Calculations with HSE06@PBE in GPAW are run on one candidate at a time to find which of 10 crystals that contain phosphorus has a minimum direct gap of 1.54 eV, within 0.06 eV. The geometries used were relaxed with r2SCAN in advance.

Known values of mean atomic mass for all candidates are as follows.

\begin{tabular}{lrr}
\hline
candidate & structure & mean atomic mass (u) \\
\hline
Al5As4P & Cm & 46.6 \\
Al4In2As3P3 & Cm & 54.6 \\
GaIn5P6 & P3m1 & 69.1 \\
AlIn2AsP2 & P3m1 & 65.6 \\
GeP2H5CI3 & Amm2 & 44.4 \\
Al8As5P3 & Amm2 & 42.7 \\
K4MgAsP & R3m & 40.9 \\
In4AsP3 & Pm & 78.4 \\
CdGeP2 & I-42d & 61.7 \\
RbSn2P3O12 & R-3 & 33.8 \\
\hline
\end{tabular}

Earlier results suggest that, within crystals that contain phosphorus, the minimum direct gap is mostly smaller where the mean atomic mass is higher. This informs the next choice.

Candidate one is Al4In2As3P3: 2.32 eV. As the value is above the target, CdGeP2 is chosen next for its higher mean atomic mass of 61.7 u. It yields 1.55 eV. That matches the target of 1.54 eV within the tolerance, so this is the crystal looked for, found after two runs.